## Screening films that contain selenium for a target ionisation energy

This search looks for an ionisation energy of 4.71 eV, within 0.05 eV, among 12 films that contain selenium. Each candidate is calculated in turn, using HSE06 in the unnamed code. The structures used here come from an earlier relaxation with r2SCAN.

Earlier calculations provide the band gap for all candidates, as listed here.

| candidate | crystal structure | film | band gap (eV) |
|---|---|---|---|
| In2CuAsSe2(100) | I-4m2 | 8.4 Å | 0.80 |
| Ga2AgAsSe2(100) | I-4m2 | 8.0 Å | 0.40 |
| BiAsSe(110) | Pnma | 3.5 Å | 0.85 |
| HfGeSe(100) | P4/nmm | 7.4 Å | 0.17 |
| Zn3Hg2SeS4(11-20) | R3m | 5.9 Å | 2.65 |
| CuGeAsSe(11-20) | R3m | 3.9 Å | 1.70 |
| Zn5Te4Se(11-20) | R3m | 8.5 Å | 2.67 |
| In2AgAsSe2(100) | I-4m2 | 4.3 Å | 1.12 |
| FeAsSe(010) | P2_1/c | 14.5 Å | 0.36 |
| SnPbSe2(11-20) | R-3m | 13.0 Å | 1.15 |
| BeAg2SnSe4(100) | I-4 | 5.9 Å | 0.38 |
| IrSnSe(100) | P2_1/c | 11.8 Å | 0.51 |

The choice follows a trend seen in earlier results for films that contain selenium. When the band gap is larger, the ionisation energy is mostly higher too. The first candidate is Zn5Te4Se(11-20). Its ionisation energy comes out as 5.82 eV. This is too high. So a crystal with a smaller band gap is next: SnPbSe2(11-20), with 1.15 eV. It gives 4.73 eV. This crystal is the match. The search took two runs.